I looked for a crystal among 9 crystals that contain boron with a Young's modulus of 297 GPa, give or take 10 GPa. Each candidate was calculated in turn with PBEsol in Quantum ESPRESSO. The table below gives the formation energy of each candidate, taken from earlier calculations.

```
candidate         formation energy (eV/atom)
AlGaB2N4 (R3m)                       −0.8337
TiNb2B6 (R-3m)                       −0.9219
BN (zinc blende)                     −1.3924
GaBN2 (P3m1)                         −0.5799
B2AsP (P-4m2)                        −0.2162
B2CS (I-42d)                         −0.2495
GaBN2 (P-4m2)                        −0.6634
GaBP2 (P3m1)                         −0.1531
LaB2C2 (P4/mbm)                      −0.4745
```

Among crystals that contain boron, a higher formation energy has mostly gone with a lower Young's modulus in earlier results, so I let that guide which candidate to try.

I started with AlGaB2N4, which gives 349 GPa. Too high. I moved to GaBN2 (P3m1), whose formation energy is higher at −0.5799 eV/atom, and got 345 GPa. Since the result is above the target, I picked LaB2C2, with a higher formation energy of −0.4745 eV/atom. Its result is 296 GPa. This crystal fits the target within the tolerance, and I stopped the search after three runs.